## Selecting from crystals that contain sulfur by effective hole mass

Among 12 crystals that contain sulfur, one with an effective hole mass of 0.38 mₑ, within 0.03 mₑ, is sought. Candidates are calculated one at a time with PBE in SIESTA.

Earlier calculations supply the following values of minimum direct gap:

| candidate | structure | minimum direct gap (eV) |
|---|---|---|
| ZrHfS4 | Pmmn | 0.768 |
| NbAg3S4 | P-43m | 1.945 |
| CaS | rock salt | 3.211 |
| Cs2S3 | Cmc2_1 | 1.388 |
| AlGaAg2S4 | I-4 | 1.510 |
| Hf2S3O | P2_1 | 1.555 |
| Li4SiCS6 | C2 | 1.571 |
| Cd8Te6SeS | Pmm2 | 0.555 |
| CsYSO | Pmm2 | 1.456 |
| Mg3HgSeS3 | Pm | 1.493 |
| Zn4TeSeS2 | P3m1 | 0.411 |
| Zn3Cd5S8 | Cm | 1.351 |

Among crystals that contain sulfur, a larger minimum direct gap mostly goes with a larger effective hole mass, according to earlier results. The search uses this.

1. First comes Mg3HgSeS3, which gives 0.44 mₑ.
2. The value is too high, so CsYSO is tried next for its smaller minimum direct gap of 1.456 eV. It gives 0.93 mₑ.
3. Moving to CsYSO took the result away from the target, so the minimum direct gap is only a rough guide. The search goes on. With the result above the target, we turned to Zn3Cd5S8, whose minimum direct gap of 1.351 eV is smaller. It yielded 0.38 mₑ.

That meets the target of 0.38 mₑ, and the search stops after three runs.